### Candidate search for a given formation energy among crystals that contain tin

The question is which of 11 crystals that contain tin reaches a formation energy of -1.2708 eV/atom within 0.1000 eV/atom. Calculations with PBEsol in Quantum ESPRESSO 7.5 address one candidate at a time.

Known mean atomic mass for all candidates:

| candidate | structure | mean atomic mass (u) |
|---|---|---|
| Hf3Sn3N8 | R3 | 71.7 |
| Cs6ZnSnS6 | Cm | 83.9 |
| CaSn2Sb2 | P-3m1 | 104.2 |
| YAu2Sn | Heusler | 150.4 |
| Ba3SrSn4O12 | Im-3m | 58.3 |
| BaSrTiSnO6 | F-43m | 48.8 |
| SiSn | CsCl type | 73.4 |
| In4AgAuSn4 | C2 | 123.9 |
| SnO2 | P2_1 | 50.2 |
| Zr2SnPb3O9 | P4mm | 71.1 |
| Sc2Sn2O7 | C2/m | 39.9 |

For crystals that contain tin, earlier results indicate that mean atomic masses and formation energies mostly rise together. Candidates are chosen accordingly.

Candidate 1, SiSn: formation energy 0.3881 eV/atom. A candidate with a lower mean atomic mass should bring the value down. The next one is Sc2Sn2O7, whose mean atomic mass is 39.9 u, and it gives -2.4530 eV/atom. A straight line through the last two results puts the target at a mean atomic mass of about 53.8 u. Nearest among those left: SnO2 (50.2 u), giving -1.3059 eV/atom. This crystal matches the target of -1.2708 eV/atom. The search ends after three runs.